Among 15 films with (0001) faces, a crystal with a surface energy of 0.78 J/m², within 0.08 J/m², is sought. Each surface energy comes from a PBE calculation in GPAW 26.7.0, done one candidate after another.

From earlier calculations, the mean nearest-neighbour distance is known for every candidate:

| candidate | crystal structure | film | mean nearest-neighbour distance (Å) |
|---|---|---|---|
| Li3Ga2(0001) | R-3m | 18.4 Å | 2.6577 |
| In3Cd(0001) | P6_3/mmc | 10.8 Å | 3.2921 |
| Ti(0001) | hcp | 9.3 Å | 2.7438 |
| Pb(0001) | hcp | 8.9 Å | 3.5061 |
| Al2Cu(0001) | CdI2 type | 18.7 Å | 2.6056 |
| TaSiGe(0001) | P3_212 | 6.7 Å | 2.6342 |
| Na3P(0001) | P6_3/mmc | 17.7 Å | 2.8986 |
| Ag(0001) | hcp | 14.4 Å | 2.9234 |
| GaRu3(0001) | P6_3/mmc | 4.4 Å | 2.5883 |
| MoSi2(0001) | P6_222 | 11.0 Å | 2.5090 |
| LiIn2(0001) | CdI2 type | 7.2 Å | 3.0942 |
| Re(0001) | P6_3/mmc | 6.7 Å | 2.6968 |
| Rh(0001) | hcp | 6.6 Å | 2.6821 |
| Ir(0001) | hcp | 20.0 Å | 2.7129 |
| Li3Bi(0001) | P6_3/mmc | 8.5 Å | 2.7277 |

In earlier results for films with (0001) faces, crystals with a larger mean nearest-neighbour distance mostly show a lower surface energy, and the candidates are chosen accordingly.

Starting with Pb(0001), the surface energy comes out as 0.37 J/m². Since the result is too low, In3Cd(0001) is chosen for its smaller mean nearest-neighbour distance (3.2921 Å). It gives 0.30 J/m². The result for In3Cd(0001) moved away from the target, against the rule of thumb, so mean nearest-neighbour distance is not all that counts. The search goes on. LiIn2(0001) follows, as its mean nearest-neighbour distance of 3.0942 Å is smaller and the last result was too low. The result is 0.56 J/m². Drawing a straight line through the last two results points to a mean nearest-neighbour distance of about 2.9267 Å. Ag(0001), with 2.9234 Å, is nearest among those left and gives 0.74 J/m². Here the result falls within the tolerance, identifying this crystal as the one looked for.